At what pressure does the minimum direct gap of Mg3Al2O6 (R3m) equal 4.09 eV to within 0.02 eV? This is determined by PBEsol calculations in Quantum ESPRESSO 7.5. Runs can be performed at 0, 4, 8 and 12 GPa, and at no other setting.

A first calculation at 0 GPa returns 3.67 eV. An extreme setting was used first and gave a value below the target. The search is thus confined to the settings on the opposite side, of which 8 GPa is taken next. It yields 3.97 eV.

A straight line through the two most recent runs puts the target at roughly 11.2 GPa. The next run uses 12 GPa, the closest possible setting, and yields 4.10 eV. The tolerance is met, and no further runs are needed. The search took three runs.